Problem: at which biaxial strain in the (100) plane does the volume per atom of Mo4Te3SeS4 (Cm) reach 19.62 Å³, within 0.05 Å³? I answer this with PBE+D3(BJ) calculations in VASP 6.6.1. Runs are only possible at -1.6, -0.8, 0, +0.8 and +1.6 %.

At +1.6 % I obtain 20.63 Å³. The result is too high. I know that stretching a crystal usually gives it more volume, so the next setting is 0 %. It gives 20.11 Å³. A linear estimate from the last two runs puts the target at about -1.51 %. I use the nearest setting, -1.6 %, and obtain 19.61 Å³. This is within the tolerance, so the search ends here after three runs.

I collect all of these runs in the following table, in the order in which I made them.

| strain (%) | volume per atom (Å³) |
|---|---|
| 1.6 | 20.63 |
| 0 | 20.11 |
| -1.6 | 19.61 |